For GaSe (P6_3/mmc), we look for the number of layers that gives an ionisation energy of 5.44 eV within 0.03 eV. The ionisation energy is calculated with MS2, using GPAW 26.7.0. The crystal structures were relaxed beforehand with a different method, PBE+D3(BJ). For this question, the set of allowed settings is fixed: 1, 2, 3 and 4 layers.

At 2 layers, the first run gives 5.70 eV. The value is above the target. With only one run we cannot tell which way to move, so we try 1 layer. The result is 6.07 eV. The direction was wrong, so the next setting is on the other side: 3 layers. It gives 5.53 eV. The result moved toward the target but did not reach it. So we go further, to 4 layers, and get 5.44 eV. The result meets the target of 5.44 eV within the tolerance. The search stops here.